# Searching crystals of space group Cmcm for a chosen band gap

The question is which of 11 crystals of space group Cmcm has a band gap of 0.451 eV, within 0.100 eV. We calculate the band gap one candidate at a time, with PBE in GPAW 26.7.0 with local orbitals.

The following table shows the mean atomic mass, which is known for every candidate.

| candidate | mean atomic mass (u) |
|---|---|
| Pt3SiGe | 137 |
| CuS | 48 |
| Y2TiO5 | 38 |
| Si | 28 |
| Y2ZrO5 | 44 |
| MgAl2Cu | 35 |
| YTlGe | 122 |
| MnSO4 | 25 |
| LiHf2CuSe5 | 91 |
| NaHf2CuSe5 | 93 |
| Pt3Ge2 | 146 |

Earlier results for crystals of space group Cmcm show that those with a higher mean atomic mass mostly have a smaller band gap, and this guides the choice.

First we calculate Pt3SiGe and obtain 0.000 eV.

Too low. The next candidate, YTlGe, has a lower mean atomic mass of 122 u and gives 0.000 eV.

The value falls short, so we go to NaHf2CuSe5, whose mean atomic mass of 93 u is lower. We obtain 0.503 eV.

The value for NaHf2CuSe5, 0.503 eV, meets the target of 0.451 eV, and we needed three runs in total.